The search is among 15 crystals that contain antimony. The target is an elastic constant C11 of 62 GPa, within 10 GPa. Calculations are made singly, with SevenNet-0 in SevenNet. Earlier calculations give the following values of volume per atom for the candidates.

| candidate | structure | volume per atom (Å³) |
|---|---|---|
| LiYRhSb | F-43m | 18.55 |
| LuNiSb | half-Heusler | 20.53 |
| ThSbTe | P4/nmm | 30.17 |
| InSb | wurtzite | 36.55 |
| Na2LiSbO4 | P-6m2 | 13.49 |
| Os2Sb2O7 | Fd-3m | 12.18 |
| AlGaSbAs | R3m | 26.99 |
| CrPdSb2 | P-3m1 | 20.98 |
| Ba4Sb3 | I-43d | 42.38 |
| Si2Sb2O7 | Fd-3m | 10.78 |
| Ti2Sb2O7 | Fd-3m | 12.26 |
| CuSbSe2 | R-3m | 21.76 |
| KSbF6 | Fm-3m | 23.72 |
| AlSb | wurtzite | 30.25 |
| MgZrNi2Sb2 | R3m | 19.17 |

For crystals that contain antimony, earlier results indicate that a larger volume per atom mostly goes with a lower elastic constant C11. The candidates are chosen with this in mind.

The search begins with Ba4Sb3. It gives 42 GPa.

Too low a value is found. Next comes InSb, whose volume per atom is smaller, at 36.55 Å³. The result is 55 GPa.

This is the crystal that was looked for, and the search ends.